We're looking among 11 films with (100) faces that contain palladium for one with a maximum atomic spin moment of 2.0 μB, to within 0.1 μB. We work through them one by one, using PBE in VASP.

Here is the density of states near the Fermi level of each candidate, from earlier calculations:

```
candidate       crystal structure                     film  DOS within 0.2 eV of the Fermi level (states/eV per atom)
Ni5Pd(100)                   C2/m                    6.2 Å                                                       1.94
NiPd2Pt2(100)                   –   8 Å, Ni at the surface                                                       1.74
Fe3Co2Pd(100)                Cmmm                    4.0 Å                                                       0.93
CoPd(100)                    C2/m                   13.1 Å                                                       1.27
NiPdPt2(100)                    –   9 Å, Ni at the surface                                                       1.83
Ni3PdPt(100)                    –   8 Å, Pd at the surface                                                       1.62
Pd2Pt2Ru(100)                   –   8 Å, Ru at the surface                                                       1.55
NiPd(100)                    C2/m                   13.0 Å                                                       1.63
CoNi3PdPt(100)                  –  13 Å, Pd at the surface                                                       1.40
FePd3(100)                   Pmmn                    8.9 Å                                                       0.86
Fe2Ni2Pd(100)                   –   7 Å, Pd at the surface                                                       1.05
```

Earlier results for films with (100) faces that contain palladium show that those with a higher density of states near the Fermi level mostly have a smaller maximum atomic spin moment. We can use that to guide the choice.

We start with Fe2Ni2Pd(100), and its maximum atomic spin moment comes out at 2.9 μB.

The value being too high, the search turns to CoNi3PdPt(100), which has a higher density of states near the Fermi level (1.40 states/eV per atom). Its calculated value is 1.9 μB.

That's within the tolerance of the target, so we have found our crystal.